Which biaxial strain in the (001) plane brings Sr2HfTiO6 (P4/m) to the wanted volume per atom?

We look for the biaxial strain in the (001) plane at which the volume per atom of Sr2HfTiO6 (P4/m) reaches 12.86 Å³, within 0.03 Å³, and answer this with MACE-MPA-0 calculations in MACE. We restrict the search to -1.5, -0.75, 0, +0.75 and +1.5 %, since the setup allows runs at these settings only.

We begin with a run at 0 %, which gives 13.10 Å³. The last run leaves the value too high. It is known that stretching a crystal usually gives it more volume. Accordingly, the next run takes −0.75 %, giving 12.97 Å³. Drawing a straight line through the last two results, we expect the target at about −1.38 %. The closest setting we can use is −1.5 %, which gives 12.84 Å³. This falls within the tolerance, which completes the search in three runs.